## Finding the biaxial strain in the (010) plane that gives BaSrRu2O6 (Imm2) the wanted in-plane stress

The aim is to locate the biaxial strain in the (010) plane for which BaSrRu2O6 (Imm2) has an in-plane stress of −3.0 GPa, accurate to 0.3 GPa, and VASP calculations at the PBE level serve this purpose. In practice this question can only be addressed at -1, -0.5, +0.5 and +1 %, since these are the only settings at which runs are possible.

The opening run is made at −0.5 % and returns −1.6 GPa.
The result so far was too high, and since more stretching needs more tensile stress, the next run used −1 %, which gave −3.2 GPa.
This lies within the tolerance, and the search ended there.
Exactly −3.0 GPa would, by interpolation between the runs, be attained near −0.938 %.